**Finding a crystal with a chosen mean nearest-neighbour distance among crystals that contain cobalt**

Which of 12 crystals that contain cobalt has a mean nearest-neighbour distance of 2.39 Å, within 0.01 Å? We calculate the mean nearest-neighbour distance for one candidate at a time, using PBEsol in VASP. We start from what is known. The following table lists the mean atomic mass of each candidate.

```
candidate,structure,mean atomic mass (u)
Co2RuSi6,Immm,43.05
Al2Co2Cu3,R3m,51.78
CoAu5Sn6,P-3m1,146.34
CoMo,R-3m,77.44
Co4Ni5Mo3,P4/mmm,68.09
CoNi2PdSi8,Pmm2,42.28
Co4Ir2WMo,Amm2,112.50
Al3CoNi,Imm2,39.71
Hf2CoCuSn2,P3m1,119.48
FeCoRuSi,F-43m,60.98
Ti3NbCo8,P-4m2,59.00
BaFeCoAs2,I-4m2,80.39
```

Among crystals that contain cobalt, a higher mean atomic mass has mostly gone with a larger mean nearest-neighbour distance in earlier results. This helps us decide which candidate to try.

Our first calculation is for Al2Co2Cu3. The mean nearest-neighbour distance is 2.50 Å. Too high. To bring the value down, we move to a lower mean atomic mass. The next candidate is Al3CoNi with 39.71 u, and it gives 2.39 Å. This is within the tolerance of the target, so this crystal is the one we were looking for.